Setting the lattice parameter c of SiC (P6_3mc) through the pressure

Runs with PBEsol in VASP 6.6.1 are to find the pressure at which the lattice parameter c of SiC (P6_3mc) is 10.01 Å, within 0.01 Å. Settings other than 0, 2.5, 5, 7.5 and 10 GPa cannot be run.

Run 1, at 0 GPa, gives 10.08 Å. Because pressure usually shortens the lattice parameters and the current value is too high, 5 GPa is tried next. It gives 10.01 Å. This lies within tolerance. No further runs are needed.